Target formation energy within crystals of space group Im-3m

Among 10 crystals of space group Im-3m, the search looks for a formation energy of −0.63 eV/atom, within 0.10 eV/atom. Each candidate is calculated in turn with PBE in VASP 6.6.1. The table gives the known mean atomic mass for every candidate.

```
candidate,mean atomic mass (u)
Tb6Cd4Ni12Pd,96.26
Ba3CaTi4O12,41.78
Er4Ga6Co7,88.23
Mg4Ni6RhP6,43.42
BaCa3Ti4O12,32.05
GeAs3,74.35
Al12Cu3Pt,44.34
Y3Al2Fe6,59.61
Ga3In4Co3,84.52
Ti4FeCo3,53.01
```

Earlier results show a pattern for crystals of space group Im-3m. Those with a higher mean atomic mass mostly also have a higher formation energy, which guides the next pick.

Calculated first, Ti4FeCo3 has a formation energy of −0.41 eV/atom.

Too high. Next comes Al12Cu3Pt, with a lower mean atomic mass of 44.34 u, giving −0.16 eV/atom.

This runs against the rule of thumb: Al12Cu3Pt lands further from the target. Mean atomic mass is not the only factor. Being too high, the result led to the choice of BaCa3Ti4O12, a crystal with a lower mean atomic mass of 32.05 u, which yielded −3.09 eV/atom.

A linear estimate gives a mean atomic mass of about 42.37 u. The closest remaining candidate is Ba3CaTi4O12, at 41.78 u, with −3.08 eV/atom.

The result falls short, so the search moves to a higher mean atomic mass: Mg4Ni6RhP6 (43.42 u) yields −0.60 eV/atom.

This is the crystal that was sought, and the search ends.